W2Mo3 (R-3m): determination of the pressure required for a specified lattice parameter c

This memo sets out a search for the pressure giving W2Mo3 (R-3m) a lattice parameter c of 30.974 Å within 0.010 Å, using rSCAN calculations in VASP 6.6.1. Only the settings 0, 2.5, 5 and 10 GPa are available for calculation.

The first run, at 5 GPa, gives 31.094 Å. It is known that pressure usually shortens the lattice parameters. As the present value is too high, the next run uses 10 GPa, which returns 30.978 Å. This is within tolerance of the target, so the search ends after two runs.